The goal is a volume per atom of 8.30 Å³ for Be (hcp), with a tolerance of 0.70 Å³. We vary the share of Be replaced by Mg and calculate each case with PBE in Quantum ESPRESSO 7.5. Only a fixed set of settings can be run: 0, 12.5, 50, 75 and 100 %.

The search begins at 100 %, and this run gives 22.93 Å³. The first setting tried was the outermost one available. The value it produced was too high. Only one direction is left open. The next run uses 50 % and returns 14.83 Å³.

A straight line through the last two runs reaches the target at about 10 %. The nearest available setting is 12.5 %, which gives 9.64 Å³. From the last two points, a straight line predicts the target at roughly 3 %. At 0 %, the nearest available setting, we get 7.90 Å³. This meets the target of 8.30 Å³ within the tolerance. The search took four runs.